Runs with MACE-MPA-0 in MACE are used to determine the biaxial strain in the (001) plane at which TiCoF6 (Fm-3m) has a volume per atom of 14.22 Å³, within 0.05 Å³. Runs can be carried out at -4.5, -3, -1.5 and 0 %, and nowhere in between.

The initial calculation, at −1.5 %, returns 14.88 Å³.

At this stage the result is too high. It is known that stretching a crystal usually gives it more volume, so the search moved to −3 %, which gave 14.54 Å³.

On a linear estimate from the two latest runs, the target lies near −4.4 %. The nearest setting is −4.5 %, giving 14.19 Å³.

This meets the target within the tolerance, so the search is complete after three runs.